# Share of F replaced by H as a handle on the maximum zone-centre vibration frequency of NaF (rock salt)

I looked for the share of F replaced by H that brings the maximum zone-centre vibration frequency of NaF (rock salt) to 278 cm⁻¹, within 30 cm⁻¹, using PBEsol in Quantum ESPRESSO 7.5. Keep in mind that runs are only possible at 0, 25, 50, 75 and 100 %, so the answer has to be one of those settings.

I started at 100 % and got 838 cm⁻¹. That first value was too high, and because it came from the setting at the edge of the range, there's just one direction left to try. 75 % came next and gave 836 cm⁻¹.

The value moved towards the target without reaching it, so 50 %, further along, is next. It comes out at 831 cm⁻¹. Right direction, not enough distance. Going further to 0 % gives 281 cm⁻¹. Good enough, as it's inside the tolerance, and the search ends there.